Selecting a crystal from crystals of space group P3m1 by its band gap

In this protocol the band gap of 10 crystals of space group P3m1 is calculated one crystal after the other with PBE0 in PySCF until one of them reaches 2.496 eV within 0.050 eV. Before these calculations, the crystal structures had been relaxed with r2SCAN.

The following table lists the mean atomic mass of each candidate, which is already known.

\begin{tabular}{lr}
\hline
candidate & mean atomic mass (u) \\
\hline
AlGaInSb3 & 96.1 \\
Al3P2N & 26.2 \\
Ga3InN4 & 47.5 \\
AlGaInAs3 & 72.7 \\
Ga3AlN4 & 36.5 \\
ScCuS2 & 43.2 \\
AlGaInP3 & 50.7 \\
AlGaInN3 & 42.3 \\
Al2GaAs3 & 58.1 \\
GaB2As3 & 52.7 \\
\hline
\end{tabular}

Since earlier results for crystals of space group P3m1 show a smaller band gap mostly accompanying a higher mean atomic mass, this relation serves as a guide in the search.

The search starts with GaB2As3, whose band gap is calculated to be 1.554 eV. To raise the value toward the target, a crystal with a lower mean atomic mass is chosen next: Ga3AlN4, at 36.5 u, which gives 4.283 eV. From the last two results on a straight line, the target lies at about 47.1 u in mean atomic mass. The run on Ga3InN4 (47.5 u) gives 2.519 eV. Since the value falls inside the tolerance, the search ends here with this crystal as the one sought.